Question: at which shear strain between [001] and [110] does the band gap of ZnCd3S4 (P-43m) reach 1.10 eV, within 0.01 eV? We answer this with PBEsol calculations in the unnamed plane-wave code. The list of possible settings is fixed: 0, +1.5, +3 and +4.5 %. Runs at other settings are not possible.

The first run, at +1.5 %, gives 1.17 eV.

Too high so far. We do not yet know which way to move, so we test +4.5 %. This gives 1.10 eV.

That is close enough to 1.10 eV. We stop after two runs.